Calculations with vdW-DF-C09 (SIESTA) were run on one candidate after the other to find which of 14 crystals of space group R-3m has a Fermi velocity of 5.57 ×10⁵ m/s, with a tolerance of 0.20 ×10⁵ m/s. Before these calculations, the structures had been relaxed with PBEsol.

Each candidate's mean atomic mass, known before the search, is shown below.

| candidate | mean atomic mass (u) |
|---|---|
| FePd | 81.13 |
| ReW3 | 184.43 |
| TiWC2 | 63.93 |
| MnW3 | 151.61 |
| NbWC2 | 75.19 |
| FeW3 | 151.84 |
| VWC2 | 64.70 |
| RuRe | 143.64 |
| TaWC2 | 97.20 |
| W3Mo | 161.87 |
| ZrWC2 | 74.77 |
| NiCu | 61.12 |
| LiCdO2 | 37.84 |
| CoCu | 61.24 |

Since, for crystals of space group R-3m, a higher mean atomic mass has mostly been found together with a higher Fermi velocity, this trend served as a guide for the choice.

First in line is ZrWC2, yielding 6.02 ×10⁵ m/s. As the value is above the target, CoCu is chosen next for its lower mean atomic mass of 61.24 u, and it gives 3.27 ×10⁵ m/s. Since the value falls short, a candidate with a higher mean atomic mass comes next. That is VWC2 (64.70 u), which gives 5.74 ×10⁵ m/s. This matches 5.57 ×10⁵ m/s within the tolerance, and the search ends with this crystal.